GaInSb2 (C222): vary share of Ga replaced by Al until the mean nearest-neighbour distance is 2.710 Å (tolerance 0.001 Å). Calculated with PBEsol using VASP 6.6.1. Runs are available only at 0, 33.3, 66.7 and 100 %.

First run at 33.3 % gives 2.707 Å.

To see which way to go from a value that is too low, run at 100 %. It gives 2.716 Å.

A line through the last two results gives about 56 %. Nearest setting is 66.7 %, result 2.709 Å.

The result is close enough to 2.710 Å. Search ends.